It is to be determined which of 9 crystals of space group Pm that contain nitrogen reaches a lattice parameter b of 3.218 Å, with a tolerance of 0.030 Å. The calculations are run one candidate at a time in VASP, with PBE+D3(BJ). The mean atomic mass is already known for each candidate and is listed below.

```
candidate      mean atomic mass (u)
NbAlBr2N2                      51.3
AlInB6P4N4                     24.2
AlB7P2N6                       15.5
HfTiBrN2Cl                     61.6
Al3B5N8                        15.4
AlB7As2N6                      21.0
Hf2Ti2BrN4Cl3                  57.9
AlB7Sb2N6                      26.9
Hf2Ti2Br3N4Cl                  65.3
```

Among crystals of space group Pm that contain nitrogen, a higher mean atomic mass has mostly been found together with a larger lattice parameter b in earlier results. The choice of the next candidate was guided by this. The first candidate is AlB7Sb2N6, for which 2.599 Å is obtained. The value lies below the target, and a candidate with a higher mean atomic mass is taken: HfTiBrN2Cl (61.6 u), which gives 3.417 Å. The linear estimate from the last two results is a mean atomic mass of about 53.2 u. The remaining candidate nearest to that is NbAlBr2N2, at 51.3 u, and it gave 3.261 Å. Search outcome: no match. According to the guiding rule and the values computed so far, the wanted crystal should have a mean atomic mass in the range 26.9 u to 51.3 u. No candidate left untested falls within this range. The closest value, 3.261 Å, was given by NbAlBr2N2.